**The strain along [001] under uniaxial stress at which CaSe2 (I4/mmm) reaches a target volume per atom**

The aim is to find the strain along [001] under uniaxial stress at which the volume per atom of CaSe2 (I4/mmm) reaches 26.202 Å³, to within 0.050 Å³. This is determined from calculations with PET-MAD-S 1.6+D3(BJ) in UPET 0.3.1. Runs can be carried out at 0, +1, +2 and +3 %, and nowhere in between.

The first run, at 0 %, gives 26.058 Å³.

At this stage the result is too low. It is known that stretching a crystal usually gives it more volume, so the search moved to +1 %, which gave 26.288 Å³.

The search ends without a match. Settings 0 % and +1 % are neighbours whose results bracket 26.202 Å³, yet both fall outside the tolerance. Of the two, +1 % comes closest at 26.288 Å³. Linear interpolation puts the target at roughly +0.6 %.